**Finding a target substitution energy among point defects in crystals that contain bromine**

The goal is a substitution energy of 3.35 eV, within 0.10 eV. The candidates are 8 point defects in crystals that contain bromine. We calculate them one after the other with PBEsol, using Quantum ESPRESSO.

Here is the distance to the site's neighbours for each candidate, taken from earlier calculations.

```
candidate	crystal structure	defect	mean distance to neighbours (Å)
Cu4BrCl3	P3m1	Se-doped, cell of 32 atoms	2.2800
CaBr2	Pnnm	Se-doped, cell of 24 atoms	2.8999
PbBrF	P4/nmm	S-doped, cell of 24 atoms	3.3440
BaSrBrN	R3m	O-doped, cell of 28 atoms	2.7019
KBr	CsCl type	Se-doped, cell of 32 atoms	3.4005
LiBr	rock salt	Cl-doped, cell of 32 atoms	2.6168
LiH2BrO	Cmcm	I-doped, cell of 40 atoms	2.4056
RbBr	rock salt	S-doped, cell of 32 atoms	3.3911
```

Earlier results for point defects in crystals that contain bromine show a pattern. Those with a larger distance to the site's neighbours mostly have a higher substitution energy. This guides our choice.

1. For Se-doped CaBr2, the first candidate, the substitution energy is 2.66 eV.
2. Too low. We move to a larger distance to the site's neighbours and choose S-doped RbBr, whose distance to the site's neighbours is 3.3911 Å. The result is 3.33 eV.

So this crystal is the one we wanted. We stop.